The aim is to find, among 11 crystals that contain cadmium, one with an elastic constant C44 of 32 GPa (tolerance 1 GPa). Each candidate is calculated in turn with Stillinger-Weber in LAMMPS. The volume per atom of each candidate is known from earlier calculations:

| candidate | structure | volume per atom (Å³) |
|---|---|---|
| Cd6TeSe2S3 | P3m1 | 27.143 |
| Zn4CdSe3S2 | R3m | 22.622 |
| Cd3HgTe3Se | R3m | 32.305 |
| Cd2SeS | P-4m2 | 26.231 |
| Cd4Hg2TeSe5 | P3m1 | 28.712 |
| Zn3Cd2Te2Se3 | R3m | 26.801 |
| Cd6SeS5 | P-4m2 | 25.295 |
| Cd4Se3S | P3m1 | 26.949 |
| Zn2Cd3TeS4 | I-4m2 | 24.209 |
| Cd2Hg5Se7 | R3m | 28.014 |
| Cd5Te2Se2S | R3m | 29.461 |

For crystals that contain cadmium, previous results show a trend: larger volume per atom, mostly lower elastic constant C44. The choice of candidates follows it. The first run, for Zn3Cd2Te2Se3, gives 23 GPa. Too low, so next a crystal with a smaller volume per atom: Zn2Cd3TeS4 (24.209 Å³), which gives 27 GPa. Below target, so the next candidate has a smaller volume per atom: Zn4CdSe3S2 at 22.622 Å³. It gives 32 GPa. This crystal meets the target within the tolerance. Total: three runs.